## Adjusting the thickness of a film with (10-10) faces to set the surface energy of ScNbInC (P6_3mc)

For ScNbInC (P6_3mc), the question is which thickness of a film with (10-10) faces brings the surface energy to 1.88 J/m², within 0.01 J/m². Runs with PBE in Quantum ESPRESSO settle it. Calculations are available only at the following settings: 5.6, 8.4, 11.3 and 14.1 Å.

The search starts at 14.1 Å, where the calculation gives 2.06 J/m². The first run used a setting at one end of the available range, and its value came out too high. Only the settings on one side of it therefore remain, and the next is 11.3 Å, which gives 2.05 J/m². The last step went the right way but not far enough, so the next run is made further on, at 8.4 Å. It gives 2.03 J/m². The direction was right but the distance too small. The next run, at 5.6 Å, gives 1.88 J/m². With this result inside the tolerance, the search is complete. It took four runs.